At which pressure does the Fermi velocity of InPd2Ge (C222) reach 5.97 ×10⁵ m/s, within 0.01 ×10⁵ m/s? This was determined by PBEsol calculations in VASP. Only the following settings can be computed: 0, 2.5, 5, 7.5 and 10 GPa.

The first run, at 0 GPa, gives 5.81 ×10⁵ m/s. The value from the first run, taken at an end of the range, was too low. Since the search cannot go further in that direction, it proceeds to 2.5 GPa, where the value is 5.89 ×10⁵ m/s. A linear estimate from the last two results places the target near 5.0 GPa, so the next run is made at 5 GPa, yielding 5.97 ×10⁵ m/s. This result is close enough to the target, within the stated tolerance, and the search ends at this point.